For Cu3N (Pm-3m), find the isotropic strain at which the minimum direct gap comes to 0.75 eV within 0.01 eV. Each run is a calculation with PBE in the unnamed code. The setting must be one of 0, +0.6, +1.2, +1.8, +2.4 and +3 %, as no other runs are possible.

To begin, +0.6 % is tried, giving 0.80 eV.

Since the value is too high and a single run gives no direction, a second run follows at 0 %, with 0.75 eV. This is within the tolerance, so the search ends here.